The band gap of crystals that contain rubidium and a search for a target value

Which of 9 crystals that contain rubidium has a band gap of 2.526 eV, within 0.100 eV? We calculate the band gap with HSE03 in VASP 6.6.1, one candidate at a time. The geometry of each crystal was relaxed earlier, using PBEsol.

Here is the mean atomic mass of each candidate. These values are already known.

| candidate | mean atomic mass (u) |
|---|---|
| CsRbZrI6 (F-43m) | 119.0 |
| Rb2InAgBr6 (Fm-3m) | 87.3 |
| Rb2SnCl6 (Fm-3m) | 55.8 |
| RbKMg2F6 (Fm-3m) | 28.7 |
| Cs3RbCuIrC4 (P3m1) | 78.8 |
| Rb2O (antifluorite) | 62.3 |
| RbNaTiO3 (C2/c) | 34.1 |
| Rb2Te (antifluorite) | 99.5 |
| CsRbHfI6 (F-43m) | 128.7 |

Among crystals that contain rubidium, a higher mean atomic mass mostly goes with a smaller band gap, according to earlier results. That helps us pick the next candidate. Our first calculation is for Rb2InAgBr6. It gives 0.951 eV. This is too low, so we go to a crystal with a lower mean atomic mass. That is Rb2O, with 62.3 u. Its result is 2.573 eV. So the search ends here, after two runs. This is the crystal we wanted.